**Tuning of the band gap of MgGeN2 (Pna2_1) by strain along [010] under uniaxial stress**

At which strain along [010] under uniaxial stress does the band gap of MgGeN2 (Pna2_1) come to 2.732 eV, within 0.007 eV? This is answered by PBEsol calculations carried out in Quantum ESPRESSO. The settings available for runs are limited to 0, +1, +2 and +3 %.

Starting at +2 %, the result is 2.686 eV.

This is too low, and the direction is not yet known, so a second run is made at +3 %. It gives 2.642 eV.

From a straight line through the last two results, the target is expected at about +1.0 %. The run at +1 %, the nearest possible, gives 2.731 eV.

This result lies within the tolerance of the target value, so no further runs were made.